**Search over pressure for a target lattice parameter a of SrS (rock salt)**

The task was to determine at which pressure SrS (rock salt) has a lattice parameter a of 5.81 Å to within 0.01 Å. I answered it with r2SCAN runs in VASP. The available settings are limited to 0, 2, 4, 6 and 8 GPa, and I have no runs at any other value.

I began with a run at 0 GPa, which gave 6.05 Å. The last value was too high. Because pressure usually shortens the lattice parameters, I chose 2 GPa for the next run, and it gave 5.98 Å. The linear estimate from the two latest runs is 6.9 GPa. Taking the nearest setting, 6 GPa, I obtained 5.86 Å. A straight line through the last two runs reaches the target at about 7.7 GPa. The nearest available setting is 8 GPa, which gave 5.81 Å. The result lies within the tolerance of the target, so no further runs are needed.

All of the runs above are summarized in the following table, in chronological order.

```
pressure (GPa)  a (Å)
0                6.05
2                5.98
6                5.86
8                5.81
```